Among 8 crystals of space group P-6m2 that contain lead, I looked for one with a mean nearest-neighbour distance of 2.446 Å to within 0.020 Å, running PBEsol in VASP on one candidate after the other.

Here is the mean atomic mass for all candidates, which was known beforehand.

```
candidate   mean atomic mass (u)
BaNi4Si2Pb                  79.4
Ti2SiPb                     82.8
Ag2SnPbO4                   75.7
Ag2SiPbO4                   64.4
K2SnPbO4                    58.5
Cr4AlPbC2                   58.3
HgPb5Se2S4                 126.9
VAg2PbO4                    67.2
```

For crystals of space group P-6m2 that contain lead, earlier results link a higher mean atomic mass to a larger mean nearest-neighbour distance in most cases. This is used to pick the next candidate. First up is Ag2SnPbO4. Its mean nearest-neighbour distance comes out at 2.162 Å. To bring the value up, the next candidate has a higher mean atomic mass: Ti2SiPb (82.8 u). The result is 2.617 Å. From the last two results, the linear estimate is a mean atomic mass of about 80.1 u. Among those left, BaNi4Si2Pb is nearest with 79.4 u. It gives 2.488 Å. The closest we got was 2.488 Å for BaNi4Si2Pb. Based on the computed values and the rule the search followed, the mean atomic mass we are looking for should lie between 75.7 u and 79.4 u. There is no untried candidate in that range, so the search stops here.